# Determination of the pressure that yields a prescribed minimum direct gap in SiH9C3Cl (P2_1/m)

Calculations with vdW-DF3-opt1 in Quantum ESPRESSO are used to find the pressure for which SiH9C3Cl (P2_1/m) attains a minimum direct gap of 6.009 eV, to within 0.020 eV. The crystal structures had previously been relaxed with HSE06+D3. The settings considered here are restricted to 0, 0.5, 1 and 1.5 GPa.

At 1 GPa, a value of 5.912 eV is obtained. The result falls short of the target. A second run, at 0.5 GPa, is needed to establish the direction, and it gives 5.810 eV. A linear estimate from the last two runs places the target near 1.48 GPa. The closest setting available is 1.5 GPa, and it yields 6.002 eV. The result is therefore sufficiently close to the target of 6.009 eV, and no further runs were needed.

All runs described above are listed in the table below in the order in which they were performed.

| pressure (GPa) | minimum direct gap (eV) |
|---|---|
| 1 | 5.912 |
| 0.5 | 5.810 |
| 1.5 | 6.002 |